This section determines, by PET-OMAD-S calculations in UPET, the pressure that brings the volume per atom of Al3Cu3Ir2 (P-6m2) to 14.136 Å³ with a tolerance of 0.020 Å³. It should be borne in mind that the workflow permits runs at 0, 2, 4 and 6 GPa alone.

Run one is made at 0 GPa and gives 14.302 Å³. It is known that pressure lowers the volume per atom. With the present value too high, the search therefore moves to 2 GPa, which returns 14.129 Å³. With this the target of 14.136 Å³ is met to within tolerance, and no further runs are needed.